At which biaxial strain in the (0001) plane does the volume per atom of W2MoO9 (P-3m1) reach 14.8 Å³, within 0.1 Å³? Calculations with MACE-MPA-0 in MACE answer this. Runs can only be done at 0, +1.2, +2.4 and +3.6 %. Nothing in between is available.

A first run at +2.4 % gives a value of 14.6 Å³. We know that stretching a crystal usually gives it more volume. With the value so far too low, the next setting to try is +3.6 %. It gives 14.8 Å³. That is close enough to the target of 14.8 Å³, so the search stops here after two runs.